The aim was to find which of 12 crystals that contain gallium has an estimated Vickers hardness of 3.16 GPa, within 0.50 GPa. Candidates were calculated one after another using PET-OMAD-S in UPET. The table below lists the formation energy of each candidate, taken from earlier calculations.

\begin{tabular}{lrr}
\hline
candidate & structure & formation energy (eV/atom) \\
\hline
Ga4Sb3P & Pmm2 & -0.1619 \\
GaIn4BSb6 & Cm & 0.0920 \\
GaAlSb2 & I-42d & -0.1183 \\
Ga2AsP & P-4m2 & -0.3505 \\
Ga2InSbAs2 & I-4m2 & -0.1910 \\
GaB4P5 & Cm & -0.3257 \\
GaIn3As2P2 & R3m & -0.2066 \\
AlGa2SbP2 & I-4m2 & -0.3147 \\
GaB2P3 & P3m1 & -0.2160 \\
Al2GaSb2As & I-4m2 & -0.2003 \\
Al3Ga3InSb7 & Cm & -0.1085 \\
AlGa5N6 & Cm & -0.7559 \\
\hline
\end{tabular}

Among crystals that contain gallium, a higher formation energy mostly goes with a lower estimated Vickers hardness, according to earlier results. We use this to guide the search.

GaB4P5 was calculated first and gave an estimated Vickers hardness of 15.41 GPa. Since the value was above the target, we chose a crystal with a higher formation energy. The choice was GaIn4BSb6, at 0.0920 eV/atom, which gave 3.18 GPa. It is therefore the crystal that was looked for. The search required two runs.